Here the task is to find which biaxial strain in the (001) plane gives BaTe2 (I4/mcm) a band gap of 1.510 eV, within 0.010 eV, and PBE0 calculations in PySCF do the work. All crystal structures had been relaxed with PBEsol before these calculations were run. Now, runs can be done at -1, 0, +1 and +2 %, but not at any other setting.

Our opening run at +1 % yields 1.656 eV. We're too high, and we need a second point to see the trend, so we run at −1 %. The result is 1.504 eV. So we have hit the target of 1.510 eV within the tolerance, and it took two runs in total. Exactly 1.510 eV would come at about −0.92 %, interpolating between the runs.